# Which biaxial strain in the (111) plane gives SiSn (zinc blende) the density I wanted

I searched for the biaxial strain in the (111) plane at which the density of SiSn (zinc blende) comes to 4.54 g/cm³, with a tolerance of 0.01 g/cm³, running HSE06 in VASP. Keep in mind that I can only compute at -0.75, 0, +0.75 and +1.5 %.

I started at +0.75 % and got 4.45 g/cm³.
The current value is too low. I went to -0.75 % because stretching a crystal usually lowers its density, and that run returned 4.56 g/cm³.
The results at -0.75 % and +0.75 % are on either side of the target, so I picked 0 % in between and got 4.50 g/cm³.
The target of 4.54 g/cm³ lies between the results for -0.75 % and 0 %, which are neighbouring settings, but neither result is within the tolerance. The closer one is -0.75 %, with 4.56 g/cm³. A straight line between the two results reaches the target at about -0.50 %.